This section identifies which of 11 crystals of space group P3m1 has an elastic constant C11 of 569 GPa, within 5 GPa. The elastic constant C11 is calculated for one candidate at a time with PBE in the unnamed code. Values of volume per atom for the candidates, obtained in earlier calculations, are collected in the table below.

| candidate | volume per atom (Å³) |
|---|---|
| Al3GaIn2Sb6 | 32.2 |
| Cd2TeS | 30.9 |
| CdHg2Te3 | 36.6 |
| AlIn2P3 | 24.5 |
| Al3GaIn2P6 | 22.6 |
| Ga3AsP2 | 21.8 |
| SiGe11 | 23.5 |
| NbMoN2 | 10.5 |
| Al3GaIn2As6 | 25.5 |
| Si3SnC2 | 16.0 |
| Zn6TeSe4S | 24.0 |

For crystals of space group P3m1, previous results show a lower elastic constant C11 in most cases where the volume per atom is larger. This relation directs the search.

CdHg2Te3 is taken first and gives 56 GPa.

As the result falls short of the target, the next candidate has a smaller volume per atom. This is NbMoN2, at 10.5 Å³, which gives 567 GPa.

The result matches the target of 569 GPa within the tolerance, so this is the crystal that was looked for.